**Searching crystals of space group Imma for a target minimum direct gap**

I looked for a crystal among 12 crystals of space group Imma with a minimum direct gap of 0.59 eV, give or take 0.10 eV. Each candidate was calculated in turn with LDA in CP2K.

The table below gives the formation energy of each candidate, taken from earlier calculations.

```
candidate  formation energy (eV/atom)
TiZnO3                         −2.630
GaInCdO4                       −1.749
YAlO3                          −3.711
Ca3GeS                         −1.186
MgGaInO4                       −2.196
TiHgO3                         −2.177
MgScGaO4                       −2.948
MgAlGaO4                       −2.816
CdTiO3                         −2.517
InGaZnO4                       −1.865
MgTiO3                         −3.144
ZnAlGaO4                       −2.502
```

Earlier results for crystals of space group Imma show that those with a higher formation energy mostly have a smaller minimum direct gap. I used this to guide the choice.

1. The search starts at YAlO3, whose minimum direct gap is 4.33 eV.
2. Above the target, so I went to a higher formation energy. GaInCdO4 (−1.749 eV/atom) gives 1.12 eV.
3. A straight line through the last two results puts the target at a formation energy of about −1.425 eV/atom. The nearest candidate left is Ca3GeS (−1.186 eV/atom), and it gives 0.56 eV.

This crystal fits the target within the tolerance, and I stopped the search after three runs.